**TiZnPd2 (P4/mmm): the biaxial strain in the (001) plane needed for a wanted mean nearest-neighbour distance**

Using PBEsol in VASP 6.6.1, I look for the biaxial strain in the (001) plane at which TiZnPd2 (P4/mmm) reaches a mean nearest-neighbour distance of 2.7177 Å, within 0.0020 Å. I can run calculations only at the following settings: 0, +1, +2 and +3 %.

At 0 %, the result is 2.6755 Å.

Result so far: too low. It is known that stretching a crystal usually moves its atoms apart, which points to +2 %. That run gives 2.7029 Å.

From a straight line through the last two points, the target lies at roughly +3.1 %. I use +3 % and get 2.7181 Å.

This meets the target within the tolerance, which ends the search after three runs.